We screened 13 films that contain lanthanum for a band gap of 2.75 eV, within 0.10 eV, by calculating one candidate at a time with PBEsol in VASP 6.6.1. The following table lists the candidates together with their mean nearest-neighbour distance, taken from earlier calculations.

| candidate | crystal structure | film | mean nearest-neighbour distance (Å) |
|---|---|---|---|
| LaLuY2O6(010) | Cm | 3.6 Å | 2.133 |
| La2Zn2SbAsO2(100) | – | 8 Å, As at the surface | 2.390 |
| LaCuSb2(100) | P4/nmm | 4.3 Å | 2.753 |
| LaYO3(11-20) | P-3m1 | 5.7 Å | 2.223 |
| SrLa(10-10) | – | 7 Å, La at the surface | 3.731 |
| LaOs2Si2(100) | I4/mmm | 6.3 Å | 2.538 |
| KLaC2O6(010) | Cm | 10.4 Å | 1.536 |
| BaLa2HfO6(001) | – | 9 Å, La at the surface | 2.166 |
| LaMg3(110) | Fm-3m | 5.3 Å | 3.199 |
| La2O3(11-20) | P-3m1 | 9.8 Å | 2.321 |
| LaBO3(010) | – | 8 Å, O at the surface | 1.568 |
| NaLaZn2Ag2(010) | Cm | 9.3 Å | 2.744 |
| LaBiSe2O(100) | P4/nmm | 6.2 Å | 2.535 |

For films that contain lanthanum, earlier results indicated that the band gap was mostly smaller when the mean nearest-neighbour distance was larger. The choice of candidates followed this trend.

The calculation for LaMg3(110), the first candidate, yielded 0.00 eV. As the result was too low, LaYO3(11-20) followed, with a smaller mean nearest-neighbour distance of 2.223 Å. It gave 2.42 eV. Drawing a straight line through the last two results gave an estimated mean nearest-neighbour distance of about 2.090 Å. The closest remaining candidate was LaLuY2O6(010), with 2.133 Å, which gave 2.73 eV. This crystal was therefore identified as the one sought, and the search ended after three runs.